Searching crystals of four elements for a target shear modulus

This search goes through 12 crystals of four elements one at a time, calculating the shear modulus with PET-OMat-S in UPET 0.3.1, until one reaches 33 GPa within 2 GPa.

From earlier calculations, the candidates have the following mean nearest-neighbour distances:

\begin{tabular}{lr}
\hline
candidate & mean nearest-neighbour distance (Å) \\
\hline
InFe2Co4Ge (P4/nmm) & 2.503 \\
Zr2HfAl3Ni3 (Amm2) & 2.574 \\
In3CuAu2Sn6 (P-3m1) & 2.866 \\
CoNiPdPt (Cmmm) & 2.561 \\
Al2Ga2AsP3 (Fmm2) & 2.394 \\
Al2In3As2P3 (Cm) & 2.465 \\
Ga4SbAs2N (Pmm2) & 2.265 \\
ScAlCdAu (F-43m) & 2.917 \\
Mg2Cu2SnSb (P-4m2) & 2.694 \\
NbAlCoNi (Pmmm) & 2.574 \\
Al4NiCu2Pt (Pmm2) & 2.558 \\
ZrNb2CN2 (I4/mmm) & 2.210 \\
\hline
\end{tabular}

Going by earlier results for crystals of four elements, candidates with a larger mean nearest-neighbour distance should mostly have a lower shear modulus, so the choice is made on that basis.

Starting with Al2Ga2AsP3, we obtain 46 GPa.

That is too high, so next is a crystal with a larger mean nearest-neighbour distance: InFe2Co4Ge, at 2.503 Å. It gives 61 GPa.

For InFe2Co4Ge the value went the wrong way despite the rule of thumb, which shows that the mean nearest-neighbour distance does not decide everything. We carried on. To lower the result, the next crystal has a larger mean nearest-neighbour distance: Mg2Cu2SnSb, at 2.694 Å. Its calculation gives 33 GPa.

This crystal matches the target of 33 GPa, and the search stops.